The target was a minimum optical phonon frequency of 102.21 cm⁻¹, within 0.50 cm⁻¹, for KLuS2 (R-3m), to be reached by choosing the pressure. The calculations were done with PBE in GPAW. The calculations could be set up only at the following settings: 0, 0.5, 1 and 2 GPa.

The first run, at 0 GPa, gave 92.65 cm⁻¹.

Because the first run had already used an extreme setting and its value was too low, the search could only move in one direction. The next run used 1 GPa, which gave 97.59 cm⁻¹.

A straight line through the last two runs reached the target at about 1.94 GPa. The nearest available setting was 2 GPa, which gave 102.19 cm⁻¹.

Since this lay within the tolerance, the search was complete.